At which share of Rh replaced by Pt does the volume per atom of Rh (fcc) reach 14.345 Å³, within 0.080 Å³? Calculations with PET-OMAD-S in UPET answer this. The available runs use 0, 37.5, 62.5, 75 and 100 %, and nothing lies in between.

At 75 %, the first calculation yields 14.609 Å³. The value is too high, but one run cannot tell us the direction. So we try 100 % and obtain 14.997 Å³. Drawing a straight line through the last two results, we expect the target at about 58 %. The closest setting we can use is 62.5 %, which yields 14.398 Å³. The search ends here, since the result matches 14.345 Å³ within the tolerance.